**A search among crystals of three elements for a given bulk modulus**

Which of 10 crystals of three elements has a bulk modulus of 102 GPa, within 8 GPa? To find out, we calculate the bulk modulus of one candidate after another with PBEsol in GPAW 26.7.0.

Previous calculations have established the volume per atom of each candidate. These values are collected here.

```
candidate,structure,volume per atom (Å³)
Sc2CS,P3m1,19.4
Zn3CdO4,Amm2,13.4
ZrIrSi3,I4mm,15.9
ScAlN2,R-3m,9.8
Ag2SnTe3,Cmc2_1,32.2
NaInTe2,R-3m,29.5
Sc4Ag3Rh,Im-3m,18.4
HgCdSe2,P3m1,28.6
Ca4Te3Se,Pm-3m,29.9
TaW2B6,R-3m,8.8
```

Among crystals of three elements, a larger volume per atom has mostly gone together with a lower bulk modulus in earlier results. The search uses this as a guide.

The first candidate is TaW2B6, and its bulk modulus comes out as 324 GPa. This is too high, so a crystal with a larger volume per atom is next: NaInTe2, whose volume per atom is 29.5 Å³. It gives 32 GPa. Since the value is too low, the next candidate is Sc2CS, with a smaller volume per atom of 19.4 Å³. Its result is 84 GPa. From a linear estimate through the last two results, the target lies near a volume per atom of 15.9 Å³. The closest remaining candidate is ZrIrSi3, at 15.9 Å³, which gives 161 GPa. Following a straight line through the last two results, the target should lie near a volume per atom of 18.6 Å³. The closest remaining candidate, Sc4Ag3Rh at 18.4 Å³, gives 107 GPa. This crystal is the one sought, and the search ends with five runs in total.